Among 11 crystals that contain sulfur, one with a transverse speed of sound of 1.93 km/s to within 0.06 km/s was sought. Candidates were calculated one at a time with MACE-MPA-0 in MACE.

The volume per atom of each candidate, known from earlier calculations, is listed in the following table.

| candidate | volume per atom (Å³) |
|---|---|
| Mg2Cd2SeS3 (Amm2) | 25.647 |
| Zn6TeSO4 (Cm) | 15.467 |
| Zr3Si4SnS2O14 (Pm) | 12.935 |
| Zr4SeC2S (P-6m2) | 16.052 |
| PdPtS2 (P2/m) | 19.192 |
| In2SeS (P4/mmm) | 24.580 |
| Sc2Se2S (P-6m2) | 25.451 |
| MgZnCd2Se2S2 (P3m1) | 25.889 |
| Zr6FeTeS (P-6) | 19.869 |
| InCdSbS (R3m) | 31.246 |
| Zn2Cd2Se3S (Pm) | 25.935 |

In earlier results for crystals that contain sulfur, a larger volume per atom usually came with a lower transverse speed of sound. Candidates were selected with this in mind.

To begin, InCdSbS is taken, giving a transverse speed of sound of 1.79 km/s. Since the value is below the target, the next choice is Zn2Cd2Se3S, whose volume per atom is smaller at 25.935 Å³. The result is 1.94 km/s. The search thus ends with this crystal, which meets the target within the tolerance.